Tuning the volume per atom of TaMoTe2S2 (P3m1) by pressure

Target: volume per atom of 20.2 Å³ for TaMoTe2S2 (P3m1), within 0.1 Å³. Setting to vary: pressure. Calculations with PBE+D3(BJ) in VASP. Settings are limited to 0, 1, 2 and 3 GPa. Other values cannot be run.

At 0 GPa the value is 21.2 Å³. 2 GPa is next, because pressure lowers the volume per atom and the value so far is too high. It gives 20.5 Å³. From a straight line through the last two results: about 2.9 GPa. Nearest setting, 3 GPa, gives 20.2 Å³. The result is within the tolerance. The search is finished after three runs.